We want the strain along [001] under uniaxial stress that brings the mean nearest-neighbour distance of MnNiSb (half-Heusler) to 2.5271 Å, to within 0.0005 Å. Calculations with PBEsol in VASP are used to find it. Runs are limited to -1.2, 0, +1.2 and +2.4 %, and no other setting can be chosen.

We start at 0 % and obtain 2.5200 Å. The current value is too low. Since stretching a crystal usually moves its atoms apart, the next setting has to lie on the side that corrects this, which is +2.4 %. It gives 2.5274 Å. With that, the target is reached within the tolerance and the workflow stops. Exactly 2.5271 Å would correspond to about +2.30 %, interpolated between the runs.